Identifying a crystal with a specified ionisation energy among films that contain tantalum

The ionisation energy of 9 films that contain tantalum is calculated one candidate after another with PBEsol in CP2K 2026.2, until one is within 0.060 eV of 7.035 eV.

The table below lists the band gap of each candidate, taken from earlier calculations.

```
candidate         crystal structure    film  band gap (eV)
LaTaO4(010)                    P2/c   5.7 Å           4.35
SrTa2O6(10-11)                P-31m  10.4 Å           4.41
TaSeN(001)                   P2_1/c  11.2 Å           0.18
LiTaO3(11-20)                   R3c  10.3 Å           3.53
Ta2O5(010)                     Cmmm  19.7 Å           0.97
TaCuS3(001)                    Pnma   5.8 Å           0.32
TaAlO4(001)                    C2/m  12.3 Å           3.90
Li2TaSbO6(11-20)                R-3  10.3 Å           2.31
ScTaO4(001)                    P2/c   7.7 Å           3.01
```

Earlier results for films that contain tantalum show that those with a larger band gap mostly have a higher ionisation energy. This was used to guide the choice. The first candidate is ScTaO4(001), with an ionisation energy of 6.626 eV. The value is below the target, and TaAlO4(001), with a larger band gap of 3.90 eV, is tried next. It gives 7.032 eV. The search ends here, as this crystal fits the target. In total, two runs were made.